Effective electron mass among crystals that contain oxygen

We looked for a crystal among 15 crystals that contain oxygen whose effective electron mass is 2.456 mₑ, with a tolerance of 0.070 mₑ. Each candidate was calculated in turn with PBE in GPAW. Earlier calculations give us the minimum direct gap of each candidate, listed in the following table.

\begin{tabular}{lr}
\hline
candidate & minimum direct gap (eV) \\
\hline
WMoO6 (Amm2) & 1.63 \\
Ba2SO (P3m1) & 2.73 \\
Hf2SiGeO8 (Cmmm) & 1.54 \\
HfTi2Ge3O9 (P4/mmm) & 1.51 \\
HfTiGe2O6 (Pmm2) & 2.17 \\
ScGaO3 (P6\_3/mmc) & 2.66 \\
Rb4SnO4 (P-1) & 2.26 \\
SiGeO4 (Cm) & 4.35 \\
ZrPbSeO2 (P4/mmm) & 1.11 \\
LaScSi2O7 (C2) & 4.76 \\
Sr2HfSnO6 (C2/m) & 3.94 \\
Sc2Si2O7 (C2/m) & 4.49 \\
BaSrHf2O6 (I-42m) & 3.88 \\
AlGaCO (P6\_3mc) & 0.66 \\
Mg5Zn2O7 (C2/m) & 2.80 \\
\hline
\end{tabular}

Earlier results for crystals that contain oxygen show that those with a larger minimum direct gap mostly have a larger effective electron mass. We used this to guide which candidate to try. We started with ScGaO3, which gives 0.357 mₑ. This is lower than we want, so we went to LaScSi2O7, whose minimum direct gap of 4.76 eV is larger. We get 2.474 mₑ. This matches 2.456 mₑ within the tolerance, so the search is over.